Search among crystals that contain gallium for a given minimum direct gap

Which of 11 crystals that contain gallium has a minimum direct gap of 1.4 eV, within 0.1 eV? The minimum direct gap is calculated with PBE in CP2K, one candidate at a time. Geometries: relaxed earlier with r2SCAN. Candidates and their mean atomic masses, known in advance:

```
candidate          mean atomic mass (u)
GaCuS2 (I-42d)                       49
Sc2GaIn2N5 (Cm)                      46
AgGaS2 (I-42d)                       60
AlGaIn4N6 (Cm)                       53
Al3Ga3Sb4As2 (Cm)                    77
Al2GaP3 (Imm2)                       36
AlGa2As3 (Imm2)                      65
AlGaIn6Se8 (Amm2)                    89
Al3Ga5N8 (P3m1)                      34
YAlGa2N4 (R3m)                       39
YGaBN3 (P3m1)                        35
```

Previous results show that, for crystals that contain gallium, the mean atomic masses and minimum direct gaps mostly move in opposite directions: a higher mean atomic mass goes with a smaller minimum direct gap. The choice was made accordingly.

AgGaS2 is calculated first: 1.1 eV. Since the result is too low, GaCuS2 follows, its mean atomic mass being lower at 49 u. It gives 0.8 eV. Departure from the rule of thumb at GaCuS2: the result moved away from the target. More than the mean atomic mass is involved. The search is continued. Since the result is too low, YGaBN3 follows, its mean atomic mass being lower at 35 u. It gives 1.7 eV. The target corresponds, by a straight line through the two latest results, to a mean atomic mass of about 40 u. YAlGa2N4 is closest at 39 u. It gives 1.4 eV. The crystal sought is therefore this one. No further candidates were examined.